## Searching crystals that contain arsenic for a target mean nearest-neighbour distance

Which of the 11 crystals that contain arsenic reaches a mean nearest-neighbour distance of 2.433 Å, within 0.020 Å, follows from calculations with PET-OMAD-S in UPET 0.3.1, run for one candidate at a time. The candidates and their known mean atomic masses are as follows.

| candidate | mean atomic mass (u) |
|---|---|
| AlGa3As3P (Amm2) | 61 |
| In3As2N (Imm2) | 85 |
| Al2GaAsN2 (I-4m2) | 38 |
| Al5As2P3 (I-4m2) | 38 |
| Ga8SbAs2P5 (R3m) | 62 |
| Al6AsP2N3 (P31m) | 28 |
| Ga3AsN2 (I-4m2) | 52 |
| AlGaIn6As8 (Pm) | 87 |
| BaFe2As2 (I4/mmm) | 80 |
| Ga4SbAs2P (Cm) | 73 |
| Al3In2As5 (R3m) | 69 |

The search relies on a trend from earlier results for crystals that contain arsenic: where the mean atomic mass is higher, the mean nearest-neighbour distance is mostly larger as well.

A calculation for Al5As2P3, the first candidate, gives a mean nearest-neighbour distance of 2.398 Å.

The result falls short of the target. The search moves to a higher mean atomic mass and takes Ga3AsN2 (52 u), which gives 2.063 Å.

The step to Ga3AsN2 goes the wrong way despite the rule of thumb. The mean atomic mass guides the search only roughly. Since the value lies below the target, the search picks AlGaIn6As8, whose mean atomic mass of 87 u is higher. It gives 2.568 Å.

A linear estimate from the last two results places the target near a mean atomic mass of 78 u. The closest candidate left is BaFe2As2, at 80 u, which yields 2.508 Å.

The value is too high, so Ga4SbAs2P, with a lower mean atomic mass of 73 u, comes next and gives 2.427 Å.

This matches the target of 2.433 Å, and the search ends after five runs.